Among 10 crystals that contain indium, a crystal with a minimum direct gap of 1.1 eV (tolerance 0.1 eV) was sought. Each candidate was calculated in turn with RPBE in Quantum ESPRESSO. The structures were not relaxed in these runs. They had been relaxed earlier with PBEsol.

Known values of the mean atomic mass for the candidates are tabulated below.

```
candidate,structure,mean atomic mass (u)
AlInAsP,Cc,62
NbInC2,P6_3mc,58
Al2InP3,I-4m2,44
Y2ScInN4,R3m,49
AlIn2Sb3,P3m1,104
GaInN2,R3m,53
In2O3,Pbcn,56
YSc2InN4,R-3m,44
ScAlInN3,Cm,38
Al2Ga2InP5,R3m,46
```

The candidates were ordered using a trend found in earlier results for crystals that contain indium: those with a higher mean atomic mass mostly had a smaller minimum direct gap.

1. The search started with YSc2InN4, which gave 1.6 eV.
2. Too high. The next candidate, NbInC2, had a higher mean atomic mass (58 u) and gave 1.0 eV.

This crystal fulfilled the target, 1.1 eV, and the search ended after two runs.